The density of BeO (P4_2/mnm) as a function of biaxial strain in the (100) plane

For BeO (P4_2/mnm), we search for the biaxial strain in the (100) plane that gives a density of 2.82 g/cm³ within 0.01 g/cm³. The runs use PBEsol in Quantum ESPRESSO. Calculations are available only at 0, +1, +2 and +3 %.

A first run at 0 % yields 2.92 g/cm³. The current result is too high. It is known that stretching a crystal usually lowers its density. The search therefore moves to +2 %, which gives 2.85 g/cm³. A straight line through the last two runs reaches the target at about +2.9 %. The nearest available setting is +3 %. It gives 2.82 g/cm³. The result lies within the tolerance. The search ends after three runs.